### Search over pressure for a target density in NiAs (NiAs type)

This search looks for the pressure that brings the density of NiAs (NiAs type) to 8.4 g/cm³ within 0.1 g/cm³. All runs use PBEsol in SIESTA. The available settings were limited to 0, 2.5, 5 and 10 GPa.

The search begins at 0 GPa, with a result of 7.9 g/cm³.

With the value too low, the choice of the next setting follows from the fact that pressure raises the density. It is 5 GPa, with a result of 8.2 g/cm³.

The last two runs, joined by a straight line, point to about 8.3 GPa. The run is made at 10 GPa, the nearest available setting, with a result of 8.4 g/cm³.

The run at 10 GPa gives 8.4 g/cm³, which meets the target of 8.4 g/cm³, after three runs in all.